## Search for a target minimum optical phonon frequency among crystals of space group Cm

Using PET-OMat-S in UPET, I went through 12 crystals of space group Cm one at a time to find one with a minimum optical phonon frequency of 172 cm⁻¹, allowing 3 cm⁻¹.

Values of bulk modulus for all candidates were available from earlier calculations, as follows:

```
candidate	bulk modulus (GPa)
Si3Sn2C3	116.59
Ta2FeBiO8	165.05
TiNb5C5	227.52
TiTaSiGe	141.63
Co3Ni3Sn4S4	84.76
Co5Pt3Si8	183.43
Ga5In2Sb5As2	43.42
Sb4Te5Se	12.95
AlGa6SbAs6	56.74
TaNbAl2O8	177.04
Al3Ga2As3N2	85.87
TaNbW2Si5	190.13
```

Earlier results for crystals of space group Cm showed that those with a higher bulk modulus mostly had a higher minimum optical phonon frequency, so I used that to guide the choice.

The first candidate was Co3Ni3Sn4S4, and its minimum optical phonon frequency came out as 63 cm⁻¹.

Too low, so I moved to a higher bulk modulus and tried TiNb5C5, whose bulk modulus is 227.52 GPa. The result was 171 cm⁻¹.

That was within the tolerance of the target, so this crystal was the one I was looking for.